Locating the biaxial strain in the (0001) plane at which TaAgN2 (R-3m) attains a prescribed band gap

We ask what biaxial strain in the (0001) plane brings the band gap of TaAgN2 (R-3m) to 1.58 eV, allowing a deviation of 0.01 eV. The answer is sought through calculations with mBJ in VASP. The crystal structures used here had been relaxed beforehand with r2SCAN. Only the settings -1, 0, +1 and +2 % are open to calculation, which means that the value in question has to be located within this fixed set.

The first run, at 0 %, gives 1.63 eV. This is too high, and since a single run does not show which way to go, a second run is made at +1 %. It gives 1.66 eV. Drawing a straight line through the last two points, one expects the target near −1.7 %. The run at −1 %, the nearest setting to this, yields 1.58 eV. This meets the target 1.58 eV within the tolerance, which concludes the search after three runs.

For reference, the table below lists every run discussed so far, arranged in the sequence in which each was made.

```
strain (%),band gap (eV)
0,1.63
1,1.66
-1,1.58
```